To find which of 11 films that contain arsenic reaches a band gap of 1.405 eV within 0.090 eV, the candidates are calculated one by one with r2SCAN in GPAW 26.7.0. From earlier calculations, the mean nearest-neighbour distance is available for every candidate. These values appear in the table that follows.

```
candidate        crystal structure                    film  mean nearest-neighbour distance (Å)
Ti2Rh2BiAs(110)                  –  8 Å, Bi at the surface                                 2.51
CaPd2As2(100)               I4/mmm                   4.3 Å                                 2.52
GaAlAs2(11-20)                 R3m                   8.0 Å                                 2.44
AlAs(001)                     Pa-3                  13.9 Å                                 2.40
Ga3AlAs4(11-20)               P3m1                   4.0 Å                                 2.39
BaCdAsF(100)                P4/nmm                   8.8 Å                                 2.62
InAs(110)              zinc blende                   6.6 Å                                 2.63
NbAs2(110)                    C2/m                   9.3 Å                                 2.59
AlTlAsP(11-20)                P3m1                   6.2 Å                                 2.44
BaAgAs(11-20)             P6_3/mmc                   9.0 Å                                 2.81
Ga2AsP(11-20)                  R3m                   4.0 Å                                 2.33
```

Earlier results for films that contain arsenic show that those with a larger mean nearest-neighbour distance mostly have a smaller band gap. This guides the choice among the candidates. First, Ga3AlAs4(11-20) is calculated, giving a band gap of 2.156 eV. Next comes CaPd2As2(100), chosen for its larger mean nearest-neighbour distance of 2.52 Å because the last result was too high, and it yields 0.000 eV. With the value too low, AlAs(001) follows, having a smaller mean nearest-neighbour distance of 2.40 Å. It gives 1.507 eV. To bring the value down, the next candidate is GaAlAs2(11-20), whose mean nearest-neighbour distance is larger at 2.44 Å. The result is 1.428 eV. The tolerance is satisfied, which identifies this crystal as the one the search was looking for.